Which of 11 crystals that contain tin has a band gap of 1.045 eV, within 0.100 eV? The band gap is calculated with PBEsol in SIESTA 5.4.2, one candidate at a time. The crystal structures were relaxed beforehand with PBE.

The mean atomic mass of each candidate is already known:

```json
[
  {"candidate": "ZrSn2Pb3O9 (P-3m1)", "mean atomic mass (u)": 72.9},
  {"candidate": "LaAlAu3Sn (P2/m)", "mean atomic mass (u)": 145.9},
  {"candidate": "Sr2TiSnO6 (Pmm2)", "mean atomic mass (u)": 43.8},
  {"candidate": "HfSnO4 (P2_1/c)", "mean atomic mass (u)": 60.2},
  {"candidate": "GaAg2Sn (P-6m2)", "mean atomic mass (u)": 101.0},
  {"candidate": "SnSiO4 (Cc)", "mean atomic mass (u)": 35.1},
  {"candidate": "ZnIn2SnO6 (P-6m2)", "mean atomic mass (u)": 51.0},
  {"candidate": "K2SnBr6 (Fm-3m)", "mean atomic mass (u)": 75.1},
  {"candidate": "Hf2SiSnO8 (I-4m2)", "mean atomic mass (u)": 52.6},
  {"candidate": "Ni3CuSn2 (Immm)", "mean atomic mass (u)": 79.5},
  {"candidate": "SiSn3Se8 (Pmmm)", "mean atomic mass (u)": 84.7}
]
```

Earlier results for crystals that contain tin show that those with a higher mean atomic mass mostly have a smaller band gap. This guides the choice of candidate. The search starts with HfSnO4, which gives 2.149 eV. Above the target. SiSn3Se8 has a higher mean atomic mass, 84.7 u, and gives 0.000 eV. Linear estimate: a mean atomic mass of about 72.8 u. Nearest remaining candidate: ZrSn2Pb3O9, at 72.9 u. Result: 2.444 eV. The last two results, joined by a straight line, reach the target at a mean atomic mass of about 79.7 u. Of those left, Ni3CuSn2 (79.5 u) is closest. It gives 0.000 eV. That is too low, so the next candidate has a lower mean atomic mass: K2SnBr6, at 75.1 u. It gives 1.067 eV. The result lies within the tolerance, so this is the crystal being sought.